The aim is to find, among 13 crystals that contain arsenic, one with a minimum direct gap of 1.4 eV within 0.1 eV. Candidates are calculated one at a time with SG4 in VASP. For each candidate, previous calculations provide the mean nearest-neighbour distance, as shown below.

| candidate | structure | mean nearest-neighbour distance (Å) |
|---|---|---|
| Ga3InAs4 | P-43m | 2.4792 |
| Al4GaSb2As3 | I-4m2 | 2.5184 |
| Cd2Ge2AsP3 | C2 | 2.3922 |
| Ga3AlAs4 | R3m | 2.4483 |
| SrZn2As2 | P-3m1 | 2.6391 |
| GaAs | zinc blende | 2.4468 |
| AlInAsP | R3m | 2.4242 |
| Al2Ga3As5 | Imm2 | 2.4481 |
| Al4GaAs3N2 | I-4m2 | 2.2095 |
| Al4GaAs3P2 | I-4m2 | 2.4093 |
| AlGaAsP | R3m | 2.3813 |
| B2SbAs | R3m | 2.1087 |
| AlTlAsP | R3m | 2.4358 |

Among crystals that contain arsenic, a larger mean nearest-neighbour distance has in earlier results mostly gone with a smaller minimum direct gap. The search makes use of this. First, SrZn2As2 is calculated, giving 0.4 eV. The result falls short of the target, so the search turns to a smaller mean nearest-neighbour distance. With AlGaAsP, whose mean nearest-neighbour distance is 2.3813 Å, the value is 1.2 eV. This is too low, so a crystal with a smaller mean nearest-neighbour distance is taken next: Al4GaAs3N2, whose mean nearest-neighbour distance is 2.2095 Å. It gives 1.0 eV. Contrary to expectation, the result for Al4GaAs3N2 moved away from the target. This shows that the mean nearest-neighbour distance alone is not decisive. The search proceeds. As the value is below the target, B2SbAs is tried next, having a smaller mean nearest-neighbour distance (2.1087 Å). It yields 1.4 eV. This matches the target of 1.4 eV within the tolerance, so the search is complete.